**Finding a crystal with a set mean nearest-neighbour distance among crystals of four elements**

The question is which of 12 crystals of four elements reaches a mean nearest-neighbour distance of 2.0723 Å, within 0.0200 Å. We answer it by calculating one candidate after the other with SevenNet-0 in SevenNet 0.13.0. We start from the mean atomic mass of the candidates, known in advance and given in the following table.

```
candidate,structure,mean atomic mass (u)
Ca2TaAlO6,Fm-3m,38.4
AlGa3As3P,Pm,61.5
ScZnGaC2,P-4m2,40.8
ScAlInN3,P3m1,38.1
BaSrTi2O6,Pmm2,41.7
Fe2CoNiB4,Pm,34.1
La3Y3Nb2O14,Pm,49.7
Mn2CoNiP2,P2_1/m,48.2
YAgTeO,R3m,85.1
Al2GaAsP2,Imm2,43.4
HfTi2VS8,Pmmm,48.5
AlGaIn2N4,I-4,47.8
```

We let earlier results for crystals of four elements guide the choice. In those, a higher mean atomic mass mostly came with a larger mean nearest-neighbour distance.

First we calculate AlGa3As3P and find 2.4331 Å. Too high, then, and so the next candidate should have a lower mean atomic mass. We take Ca2TaAlO6 (38.4 u) and find 2.0694 Å. The search is finished, since this crystal comes close enough to 2.0723 Å. It took two runs.